Searching crystals of space group P1 for a target formation energy

The question is which of 15 crystals of space group P1 has a formation energy of -2.0464 eV/atom, within 0.0800 eV/atom. We calculate the formation energy for one candidate at a time, with PBEsol in GPAW. We already know the mean atomic mass of all candidates, as listed here.

```
candidate     mean atomic mass (u)
Ba4SiGe3O12                  49.36
Si2AsP3O14                   22.40
HfSiGe2N4O2                  43.99
SiGeSnO6                     35.05
ZrTiSi2N4O2                  28.33
Be2SiGeAs2P2                 41.32
Li2AlGaTeSe3                 59.39
SiSn3Se4S4                   69.03
Si4Ge4Sn3Pb                  80.52
K3Ba2NaSn2O8                 48.77
Li2Sb2Se3S                   65.80
Pt3Te2Se2S2                 118.06
Na10In2Se3S5                 42.84
MgZnCdO3                     41.68
GaAg2BTeSe3                  82.60
```

Previous results for crystals of space group P1 suggest a rule we can use here: a higher mean atomic mass mostly comes with a higher formation energy. We pick candidates accordingly. Run 1: SiSn3Se4S4, which gives -0.3714 eV/atom. We are above the target and go to a lower mean atomic mass: the calculation for Si2AsP3O14, with a mean atomic mass of 22.40 u, yields -2.0701 eV/atom. This value matches the target of -2.0464 eV/atom, so the crystal is the one sought, and we stop here.